Among 9 crystals of space group P31m that contain nitrogen, the search looks for a minimum direct gap of 1.157 eV, within 0.100 eV. Each candidate is calculated in turn with HSE06 in VASP. All crystal structures had first been relaxed with r2SCAN.

Already available for all candidates is the mean atomic mass:

```
candidate,mean atomic mass (u)
Al5GaN6,24
In6P5N,71
Mg3Si2GeN6,24
YIn5N6,62
Al6AsN5,26
Ga6AsN5,47
In6AsN5,69
ScIn5N6,59
AlIn5N6,57
```

Earlier results show a pattern for crystals of space group P31m that contain nitrogen. Those with a higher mean atomic mass mostly have a smaller minimum direct gap, which guides the next pick.

1. For ScIn5N6, the first candidate, the result is 1.622 eV.
2. Above the target. A higher mean atomic mass is tried with YIn5N6 (62 u), which gives 1.430 eV.
3. A linear estimate gives a mean atomic mass of about 66 u. The closest remaining candidate is In6AsN5, at 69 u, with 0.378 eV.

After three runs, the search stops without a result. The results so far and the rule behind the search put the mean atomic mass of the wanted crystal between 62 u and 69 u. No untried candidate lies in that range. The closest result was YIn5N6, with 1.430 eV.